At which pressure does ZrWMo2Te6Se2 (Pm) have a density of 7.873 g/cm³? Tolerance 0.060 g/cm³. Runs use r2SCAN+rVV10 in VASP. The available settings are 0, 2, 4 and 8 GPa. Nothing in between can be run.

Started at 0 GPa. Result: 7.479 g/cm³.

The result is too low. From physics, pressure raises the density. So the search goes to 2 GPa. It gives 7.861 g/cm³. That is within the tolerance. We stop here.